For CdHgSeS (P3m1), the biaxial strain in the (0001) plane is sought at which the mean nearest-neighbour distance equals 2.566 Å within a tolerance of 0.001 Å. The calculations use LDA in VASP 6.6.1. At settings other than -1, 0, +1 and +2 %, no runs could be done.

Starting at 0 %, one obtains 2.546 Å. It is known that stretching a crystal usually moves its atoms apart. With the current value too low, the search therefore moves to +1 %, where the result is 2.556 Å.

A straight line fitted through the two latest points meets the target near +2.0 %. The closest setting available, +2 %, yields 2.566 Å. With this value the tolerance is met, and the search is complete.